Let us find the pressure at which Sc3AlInN5 (R3m) reaches a lattice parameter a of 3.1169 Å, to within 0.0010 Å. We try settings one at a time, calculating each with UPET at the PET-MAD-S 1.6 level. The available settings are limited to 0, 2, 4 and 6 GPa.

Our first try is at 0 GPa, and it comes out at 3.1451 Å. So far the result is too high. Here it helps that pressure usually shortens the lattice parameters. Following that, we move to 4 GPa, which gives 3.1260 Å.

Drawing a straight line through the last two points, we expect the target near 5.9 GPa. We run the closest setting, 6 GPa, and get 3.1170 Å. The result falls within the tolerance, so the search is finished after three runs.

The runs described above are summarised below, from first to last.

```
pressure (GPa)   a (Å)
0               3.1451
4               3.1260
6               3.1170
```